Calculations with LDA in CP2K determine the share of Mg replaced by Ca at which the mean nearest-neighbour distance of Mg4OF6 (P4_2/nmc) comes to 2.21 Å, within 0.03 Å. Settings other than 0, 50, 75 and 100 % are not available.

First run: 75 %, with 2.13 Å.

Since the result is too low and the direction is not yet known, a second run at 100 % follows, giving 2.26 Å.

Between the neighbouring settings 75 % and 100 %, the results pass the target 2.21 Å without either coming within the tolerance. Setting 100 % comes closest, with 2.26 Å. By linear interpolation the target would be reached at about 90 %.